The aim is to find the biaxial strain in the (001) plane that gives MgCdCu4Si2Se8 (Pm) a band gap of 0.534 eV, within 0.010 eV. This is worked out with a series of calculations using PBEsol in Quantum ESPRESSO. Results can be obtained for -2, -1, 0, +1 and +2 % and nothing in between.

We start at 0 % and get 0.562 eV. That lies above the target. To see which way to go, a second run is made at -1 %, and it gives 0.604 eV.

The last two runs, joined by a straight line, reach the target at roughly +0.7 %. So the next run is at +1 %, the nearest setting available, giving 0.513 eV. The search ends without a match. Settings 0 % and +1 % sit next to each other and bracket the target of 0.534 eV, but both results miss it by more than the tolerance. Of the two, +1 % comes closer, with 0.513 eV. Drawing a straight line between them puts the target at roughly +0.6 %.

All of the runs mentioned so far are collected below, in the order they were done.

| strain (%) | band gap (eV) |
|---|---|
| 0 | 0.562 |
| -1 | 0.604 |
| 1 | 0.513 |